### Selecting among crystals of space group I-4m2 a crystal with a prescribed maximum zone-centre phonon frequency without LO shift

Among 15 crystals of space group I-4m2, one is sought whose maximum zone-centre phonon frequency without LO shift equals 727.8 cm⁻¹ within 20.0 cm⁻¹. The candidates are calculated one after the other with MACE-MPA-0 in MACE.

The values of bulk modulus from earlier calculations are collected in the following table.

```
candidate    bulk modulus (GPa)
Si2Ge                      78.3
Na2LaNdO4                  87.3
LaFePtGe2                  86.7
Si3GeSn2                   68.2
TaSi2BiO8                 192.1
Ge3SnPb2                   33.8
Zn4HgS5                    65.7
NbAl2Ni                   147.7
Cd5Te4Se                   34.0
Mg2HgTe2Se                 36.4
ErCoAgB2                  137.6
Al3Ga4BiAs6                62.4
MnMoB2                    280.4
MnCdTeSe                   38.7
GaIn2Sb2P                  49.7
```

Among crystals of space group I-4m2, a higher bulk modulus has in earlier results mostly gone with a higher maximum zone-centre phonon frequency without LO shift, and the search is guided accordingly. The first crystal calculated is NbAl2Ni, with a result of 354.0 cm⁻¹. To raise the result, the search moves to a higher bulk modulus: MnMoB2, with 280.4 GPa, gives 722.9 cm⁻¹. As this agrees with the target value of 727.8 cm⁻¹ within the tolerance, this crystal is the one sought.